Find the shear strain between [010] and [100] at which MgSiO3 (Cmcm) has a mean nearest-neighbour distance of 1.8288 Å, within 0.0004 Å. The runs use HISS in the unnamed code. Runs are possible only at 0, +1.12, +2.25 and +3.38 %.

At 0 %, the first run gives 1.8311 Å. Result of the first run: too high, at the end of the range. Hence the search continues on the one remaining side, with +2.25 %, which gives 1.8259 Å. The last two runs, joined by a straight line, meet the target at about +1.0 %. At +1.12 %, the nearest setting, the result is 1.8286 Å. This lies within the tolerance, so the search ends after three runs.